The aim is to find the biaxial strain in the (001) plane that gives Si3Sn2 (Cm) a volume per atom of 24.74 Å³, to within 0.04 Å³. Runs with LDA in SIESTA 5.4.2 settle the question. Runs are available only at the following settings: -1, 0, +1 and +2 %.

The first run, at +1 %, gives 25.36 Å³. At this point the value is too high. We know that stretching a crystal usually gives it more volume. Following that, the next choice is 0 %, and the result is 25.06 Å³. A linear estimate based on the last two runs suggests -1.1 %. Since -1 % is the nearest setting available, that is where the next run goes. It gives 24.76 Å³. The result lies within the tolerance, and the search is finished.